### Setting the volume per atom of Sr2TiCrO6 (P4/mmm) through the biaxial strain in the (001) plane

Which biaxial strain in the (001) plane brings the volume per atom of Sr2TiCrO6 (P4/mmm) to 11.58 Å³? We accept anything within 0.02 Å³. To find out, we run PBE in VASP 6.6.1. The catch is that runs exist for -2.25, -1.5, -0.75 and 0 % and for nothing in between.

The first run is at -0.75 %. It gives 11.70 Å³.

Right now we are too high. From physics, stretching a crystal usually gives it more volume. So the next run should use -1.5 %. That run gives 11.59 Å³. This is close enough. The run at -1.5 % gives 11.59 Å³. The search needed two runs.